### Ti5CoSb2 (I4/mcm): adjusting biaxial strain in the (100) plane to reach a given density of states near the Fermi level

The aim is to find the biaxial strain in the (100) plane at which Ti5CoSb2 (I4/mcm) has a density of states near the Fermi level of 1.105 states/eV per atom to within 0.006 states/eV per atom, using r2SCAN+rVV10 in the unnamed code. The crystal structures had been relaxed beforehand with PBE. The settings open to us are limited to -3, -1.5, 0, +1.5 and +3 %.

The run at 0 % comes out at 1.165 states/eV per atom.

The value lies above the target, so a second point at -1.5 % was calculated to fix the direction. It gives 1.136 states/eV per atom.

From the last two runs, a linear estimate gives roughly -3.1 %. The run at -3 %, the closest available, yields 1.106 states/eV per atom.

That meets the tolerance, and the search finishes after three runs.